For Zn4TeSeS2 (Pmm2), we look for the biaxial strain in the (010) plane at which the mean nearest-neighbour distance equals 2.409 Å within 0.002 Å. Each run uses MACE-MPA-0 in MACE 0.3.16. The calculations cover only the settings -3, -2, -1 and 0 %.

We start the search at -1 %, which gives 2.434 Å. The value so far is too high. Since stretching a crystal usually moves its atoms apart, the next run moves to -2 %, which gives 2.421 Å. A linear estimate from the last two runs places the target near -2.9 %. We run at -3 %, the closest available setting, and obtain 2.410 Å. This meets the target 2.409 Å within the tolerance and ends the search after three runs.